# Tuning the density of Nb3WO8 (Cmmm) through the biaxial strain in the (100) plane

The question is at which biaxial strain in the (100) plane the density of Nb3WO8 (Cmmm) reaches 7.11 g/cm³, within 0.01 g/cm³. It is answered by r2SCAN calculations in VASP 6.6.1. Runs may be carried out at -0.75, 0, +0.75 and +1.5 %, and at no other settings.

At 0 %, a value of 7.02 g/cm³ is found in the first run. Because stretching a crystal usually lowers its density, a value that is too low indicates on which side the next setting should lie. The setting −0.75 % was taken and yielded 7.11 g/cm³. This result is accepted, as it falls within the tolerance of the target. The search required two runs.